Using UPET 0.3.1 with PET-OMat-S, we search for the pressure giving Sr2ZrHfO6 (P4/mmm) a density of 6.400 g/cm³, within 0.030 g/cm³. We can run at 0, 4, 8 and 16 GPa only.

Starting at 0 GPa, the calculation yields 6.257 g/cm³.
So far the result is too low. Given that pressure raises the density, 8 GPa is the natural next step, and it gives 6.552 g/cm³.
Drawing a straight line through the last two points puts the target near 3.9 GPa. We run the closest available setting, 4 GPa, and get 6.410 g/cm³.
With 6.410 g/cm³ at 4 GPa, the target of 6.400 g/cm³ is met after three runs.

For reference, all runs appear in the following table in order of execution.

| pressure (GPa) | density (g/cm³) |
|---|---|
| 0 | 6.257 |
| 8 | 6.552 |
| 4 | 6.410 |